Locating a specified elastic constant C12 among crystals of four elements

One candidate at a time, PBEsol calculations in the unnamed code give the elastic constant C12 of 14 crystals of four elements, until one reaches 43.50 GPa within 4.00 GPa. Earlier calculations provide the mean nearest-neighbour distance for the candidates as follows.

```
candidate,structure,mean nearest-neighbour distance (Å)
AlIn5Sb3As3,P3m1,2.6605
YSc2InAs4,I4/mmm,2.7906
HfTa2CN2,P3m1,2.2023
B3SbAsP,P3m1,2.0331
AlGaIn4As6,P3m1,2.5515
CaCoNiSi2,I-4m2,2.4174
WMoSi2Ge2,P4mm,2.6200
GaInAg2S4,I-4,2.3676
TaNb2VC4,I-4m2,2.1681
RbKNb2O6,P4/mmm,2.1680
LiTa2AgSe6,R3,2.4837
MgBeGe2As4,I-4,2.3548
Mg4TiSiO8,F-43m,1.8335
Ba2SiGeN4,I-4,2.0244
```

Among crystals of four elements, a larger mean nearest-neighbour distance mostly goes with a lower elastic constant C12, according to earlier results. This guides the choice of candidates.

The first candidate is CaCoNiSi2, with an elastic constant C12 of 58.87 GPa. Since the value is above the target, a crystal with a larger mean nearest-neighbour distance is chosen next. This is LiTa2AgSe6, at 2.4837 Å, and it gives 46.40 GPa. The value meets the target 43.50 GPa within the tolerance, so this crystal is the result of the search.